The question is which pressure brings the lattice parameter c of S (C2/m) to 5.10 Å, within 0.02 Å. It is answered with r2SCAN+D3(BJ) in VASP 6.6.1. The data set covers 0, 2, 4 and 8 GPa and no other settings.

At 0 GPa, the first run gives 5.27 Å. The last value was too high. It is known that pressure usually shortens the lattice parameters. The next run therefore uses 4 GPa, and the result is 4.99 Å. Drawing a straight line through the last two results puts the target near 2.4 GPa. The closest setting we can use is 2 GPa. The result is 5.10 Å. The result is within the tolerance, so no further run is needed.